At which thickness of a hydrogen-capped film with (10-10) faces does the electron affinity of Ge3Sn (P-3m1) come to 3.938 eV, within 0.020 eV? Calculations with r2SCAN in GPAW 26.7.0 answer this. Only the settings 3.6, 7.2, 10.8 and 14.4 Å can be run.

At 3.6 Å, the first result is 3.470 eV. Result of the first run, made at an extreme setting: too low. This leaves settings on one side only. 10.8 Å is run next and gives 3.872 eV. The last step went in the right direction but not far enough. The next run is at 14.4 Å, further on. It gives 3.945 eV. This satisfies the tolerance, so no further runs are needed. Total: three runs.